To determine which of 9 crystals that contain magnesium has an effective electron mass of 0.32 mₑ (tolerance 0.01 mₑ), successive AM05 calculations were performed in Quantum ESPRESSO, one candidate at a time. Prior calculations have established the band gap of all the candidates, and we summarise them as follows.

```
candidate   structure  band gap (eV)
MgZn2BeTe4       P3m1          1.690
Mg2SiO4        spinel          4.861
MgO         rock salt          4.562
MgTe        rock salt          0.454
Mg2GeO4        spinel          3.184
MgS         rock salt          2.727
BaMg2Sb2        P-3m1          0.849
MgSe        rock salt          1.806
MgBeCd2Te4       P3m1          1.259
```

Among crystals that contain magnesium, earlier results show that a larger band gap generally goes with a larger effective electron mass. This trend guided the choice of candidates.

For the first candidate, MgBeCd2Te4, the calculation gave 0.12 mₑ. Since the value was too low, MgO was calculated next, its band gap of 4.562 eV being larger. The result was 0.34 mₑ. To lower the value, a candidate with a smaller band gap was selected. Mg2GeO4, with 3.184 eV, gave 0.32 mₑ. This crystal thus satisfies the target of 0.32 mₑ and concludes the search.